The question is at which biaxial strain in the (0001) plane the density of Ti3Co3Si2Ge (P-62m) reaches 6.243 g/cm³, within 0.006 g/cm³. Calculations with MACE-MPA-0 in MACE provide the answer. Only the settings -1.6, -0.8, 0, +0.8 and +1.6 % can be examined, as the runs are restricted to these values.

The value obtained at -0.8 %, the starting point, is 6.275 g/cm³. Because stretching a crystal usually lowers its density, a result that is too high points to the side of the range where +0.8 % lies, and the run at that setting gave 6.210 g/cm³. The straight line connecting the two latest results crosses the target at about -0.01 %, and the nearest available choice, 0 %, gives 6.241 g/cm³. This lies within the tolerance, and the search ended there.